### Locating the biaxial strain in the (001) plane at which Ga4InAs5 (Imm2) reaches the wanted mean nearest-neighbour distance

Task for Ga4InAs5 (Imm2): tune the biaxial strain in the (001) plane until the mean nearest-neighbour distance hits 2.4979 Å, within 0.0010 Å. All runs use GFN1-xTB in tblite. The only settings we can calculate are -1, 0, +1 and +2 %.

The run at +1 % gives 2.4907 Å.

The current value is too low. Because stretching a crystal usually moves its atoms apart, the search continues with +2 % and gets 2.4979 Å.

That lies close enough to 2.4979 Å, and the search ends after two runs.